We want the pressure at which Ni2Pt3Si3Ge2 (Cmmm) has a volume per atom of 13.840 Å³, to within 0.060 Å³. The runs use LDA in SIESTA 5.4.2. The available settings are 0, 4, 8 and 16 GPa. There are no runs at any other setting.

We start at 8 GPa. That gives 13.534 Å³.

The value so far is too low. Since pressure lowers the volume per atom, the next setting to try is 4 GPa, on the side that this points to. It gives 13.850 Å³. This lies within the tolerance of the target, and the search is done.